Which share of Te replaced by Se gives GaTe (single layer) a mean nearest-neighbour distance of 2.54 Å, within 0.01 Å? To find out, we ran PBEsol calculations in VASP at several settings. The available settings for this search are 0, 25, 50, 75 and 100 %, so the answer has to be taken from these alone.

At 50 %, the starting point, the result is 2.49 Å. Because the value lies below the target and the direction is not yet known, we add a run at 100 %. It yields 2.44 Å. A straight line through the last two runs reaches the target at about 0 %. The nearest available setting is 0 %, which gives 2.54 Å. This lies within the tolerance, which completes the search.